Among 16 crystals that contain copper, the one with a density of 3.82 g/cm³, within 0.20 g/cm³, is sought. Candidates are calculated one after another with PBEsol, using VASP. The mean atomic mass of each candidate is already known and is listed below.

```
candidate,mean atomic mass (u)
CuHg3 (Cu3Au type),166.3
TiTaCu6 (Pmm2),76.3
MgCuHBr2 (P2/m),49.7
LiGa2CuS4 (I-42m),42.3
MgCu2Se2 (P-4m2),61.9
Cs2CuAgO2 (C2/m),78.2
AlCuAg2 (P4/mmm),76.6
CuC6 (P6/mmm),19.4
Mn2CdCuSb2 (R3m),88.2
V2InCuO6 (P4/mmm),37.6
TiCu (WC type),55.7
SrCuSnO4 (I4mm),47.7
AlGaCu2O4 (C2/m),36.0
Ga6Cu2AsP3Te4 (Fmm2),76.5
NaCu7O4 (C2/m),44.3
CoNiCu (I4mm),60.4
```

In selecting candidates, use was made of the observation that crystals that contain copper with a higher mean atomic mass mostly have a higher density, according to earlier results.

1. Starting with V2InCuO6, the calculated value is 5.96 g/cm³.
2. This result is too high, so a crystal with a lower mean atomic mass is taken next: CuC6, with 19.4 u. It gives 3.70 g/cm³.

As the result lies within the tolerance, the search ended with this crystal.